At which share of Sb replaced by As does Al5InSb6 (Pm) reach a longitudinal speed of sound of 5.069 km/s, within 0.040 km/s? This is determined by calculations with PET-MAD-S 1.6 in UPET. The data set contains runs at 16.7, 66.7, 83.3 and 100 % and at no other settings.

The first run, at 16.7 %, gives 4.431 km/s. The search started at an end of the setting range. That run gave a value below the target, so the remaining candidates all lie on one side of it. 83.3 % is next and gives 5.080 km/s.

This value meets the target within the tolerance, and the search is finished after two runs. Interpolation between runs places exactly 5.069 km/s at about 82.2 %.